# Selecting among crystals that contain oxygen by their minimum direct gap

The question addressed here is which of 12 crystals that contain oxygen reaches a minimum direct gap of 4.40 eV, allowing a deviation of 0.20 eV. Candidates were calculated singly with r2SCAN+rVV10 in the unnamed code.

The table below gives, for each candidate, the formation energy obtained in earlier calculations.

```
candidate  structure  formation energy (eV/atom)
SrZrAl2O6        R32                     -3.3652
La2ZrPbO6        R32                     -2.9024
Cu2O            Cmcm                     -0.3913
LuPO4       I4_1/amd                     -3.3237
CaZrAl2O6        R32                     -3.4237
BaZrAl2O6        R32                     -3.2307
CO2             R-3c                     -1.4010
MgSn3O4         Amm2                     -1.6932
YPO4        I4_1/amd                     -3.3619
ZrAl2PbO6        R32                     -2.8606
Cu2O           Pn-3m                     -0.4867
ZnSn3O4         Amm2                     -1.3671
```

For crystals that contain oxygen, earlier results indicate that the minimum direct gap is mostly smaller where the formation energy is higher. The choice of candidates follows this tendency. For MgSn3O4, the first candidate, the calculated minimum direct gap is 2.50 eV. The next candidate is ZrAl2PbO6, selected for its lower formation energy of -2.8606 eV/atom, since the previous value was too low. Its result is 3.04 eV. As the result falls short of the target, the search moves to a lower formation energy. The next candidate, SrZrAl2O6 (-3.3652 eV/atom), yields 4.00 eV. To raise the result, a candidate with a lower formation energy is needed. CaZrAl2O6, at -3.4237 eV/atom, gives 4.26 eV. This is the crystal that was looked for, and the search concludes after four runs.